### Selecting from films with (010) faces that contain nitrogen by their ionisation energy

Among 15 films with (010) faces that contain nitrogen, which one reaches an ionisation energy of 6.206 eV within 0.100 eV? The ionisation energy is calculated for a single candidate at a time, using HSE06 in VASP. Before these calculations, the structures were relaxed with a different method, r2SCAN.

Before starting, we gather the band gaps of the candidates from earlier calculations, as shown in the table below.

```json
[
  {"candidate": "LuScAlN3(010)", "crystal structure": "Imm2", "film": "9.0 Å", "band gap (eV)": 1.8},
  {"candidate": "Sc3AlInN5(010)", "crystal structure": "Imm2", "film": "9.0 Å", "band gap (eV)": 2.1},
  {"candidate": "AlBN2(010)", "crystal structure": "Pmc2_1", "film": "10.1 Å", "band gap (eV)": 3.3},
  {"candidate": "YSc2AlInN5(010)", "crystal structure": "Imm2", "film": "9.2 Å", "band gap (eV)": 2.1},
  {"candidate": "ScAl5N6(010)", "crystal structure": "C2/m", "film": "13.2 Å", "band gap (eV)": 2.1},
  {"candidate": "Al3InN4(010)", "crystal structure": "Cm", "film": "6.4 Å", "band gap (eV)": 2.9},
  {"candidate": "YCN(010)", "crystal structure": "C2/m", "film": "7.4 Å", "band gap (eV)": 1.0},
  {"candidate": "AlGa3PN3(010)", "crystal structure": "Cm", "film": "5.0 Å", "band gap (eV)": 2.4},
  {"candidate": "Sc2AlIn3N6(010)", "crystal structure": "C2/m", "film": "14.4 Å", "band gap (eV)": 1.2},
  {"candidate": "Si2GeN4(010)", "crystal structure": "P2_1/m", "film": "5.9 Å", "band gap (eV)": 2.9},
  {"candidate": "HfGeN2O(010)", "crystal structure": "Cc", "film": "12.3 Å", "band gap (eV)": 3.0},
  {"candidate": "In5AsP3N(010)", "crystal structure": "Imm2", "film": "4.1 Å", "band gap (eV)": 1.2},
  {"candidate": "Sc5GaN6(010)", "crystal structure": "C2/m", "film": "4.7 Å", "band gap (eV)": 0.4},
  {"candidate": "Mg2TaN3(010)", "crystal structure": "C2/m", "film": "13.9 Å", "band gap (eV)": 1.2},
  {"candidate": "YScInN3(010)", "crystal structure": "Imm2", "film": "7.0 Å", "band gap (eV)": 2.3}
]
```

Within films with (010) faces that contain nitrogen, earlier results show the band gaps and ionisation energies mostly rising together, with a larger band gap usually meaning a higher ionisation energy. This is what guides our choice.

The first candidate is ScAl5N6(010), and its ionisation energy comes out as 5.470 eV. Since this falls short, the next candidate should have a larger band gap. We take Al3InN4(010), with 2.9 eV, and get 6.268 eV. This crystal meets the target of 6.206 eV within the tolerance, which ends the search after two runs.